A target maximum zone-centre phonon frequency without LO shift among crystals of space group Imm2

To find which of 12 crystals of space group Imm2 reaches a maximum zone-centre phonon frequency without LO shift of 158.0 cm⁻¹ within 10.0 cm⁻¹, calculations with PBEsol in VASP 6.6.1 are made candidate by candidate.

Earlier calculations provide the volume per atom for every candidate, as collected in the following table.

| candidate | volume per atom (Å³) |
|---|---|
| GaInBP3 | 18.45 |
| MgZn2Se2S | 22.46 |
| Si2Sn | 24.38 |
| Cd3Te2Se | 32.11 |
| In3As2P | 27.25 |
| Ga3SbP2 | 22.59 |
| Al3As2P | 22.06 |
| Ga3As2P | 21.76 |
| Zn3Te2Se | 26.00 |
| Hg3Te2Se | 32.63 |
| AlGa2P3 | 20.22 |
| In3Sb2As | 32.41 |

The choice is guided by earlier results for crystals of space group Imm2: in these, a larger volume per atom mostly comes with a lower maximum zone-centre phonon frequency without LO shift.

Calculated first, In3As2P gives 305.1 cm⁻¹. With the result above the target, Hg3Te2Se is chosen for its larger volume per atom of 32.63 Å³. It gives 163.9 cm⁻¹. Since this is within the tolerance of the target value, this crystal is the one that was looked for, found after two runs.